This section looks for a crystal among 10 crystals that contain germanium whose minimum direct gap is 3.10 eV, within 0.10 eV. Candidates are calculated one after another with optB88-vdW in CP2K 2026.2. The geometries come from an earlier relaxation with PBE. For each candidate, the table gives the mean atomic mass, which is known beforehand.

| candidate | mean atomic mass (u) |
|---|---|
| GeO2 (P4_12_12) | 34.88 |
| Si3Ge3N8 (R3) | 29.59 |
| Ge3N4 (P31c) | 39.13 |
| Ge5SnN8 (I-4) | 42.42 |
| Ti2Pt2SiGe (P-4m2) | 97.77 |
| In2Ge2O7 (C2/m) | 44.26 |
| ZnGeN2 (Pna2_1) | 41.51 |
| Si2Ge (Cm) | 42.93 |
| Si4GeC5 (R3m) | 24.50 |
| Ge2SnTeSe2 (P3m1) | 91.59 |

Earlier results for crystals that contain germanium show that those with a higher mean atomic mass mostly have a smaller minimum direct gap. This guides the choice of candidates.

A first calculation for Si2Ge yields a minimum direct gap of 0.48 eV. With the result too low, Si4GeC5 follows, having a lower mean atomic mass of 24.50 u. It gives 3.06 eV. That makes it the crystal sought, and the search stops after two runs.